Search over strain along [0001] under uniaxial stress for a chosen effective hole mass of GaIn3P4 (R3m)

The question here is which strain along [0001] under uniaxial stress brings the effective hole mass of GaIn3P4 (R3m) to 0.114 mₑ, within 0.003 mₑ. I ran PBEsol in VASP to find it. The available runs cover -1.5, 0, +1.5 and +3 % and nothing in between.

I start at 0 % and get 0.135 mₑ. That is too high, and one run does not tell me which way to go, so I try −1.5 % next. It gives 0.206 mₑ. That moved away from the target. I switch to +1.5 %, on the other side, and get 0.121 mₑ. The value moved toward the target but not enough, so I try +3 %, further along. It gives 0.105 mₑ. No available setting hits the target of 0.114 mₑ within the tolerance. It lies between the results of +1.5 % and +3 %, which are next to each other. Of these two, +1.5 % comes closest, giving 0.121 mₑ. By a straight line between them, the target would be reached at about +2.2 %.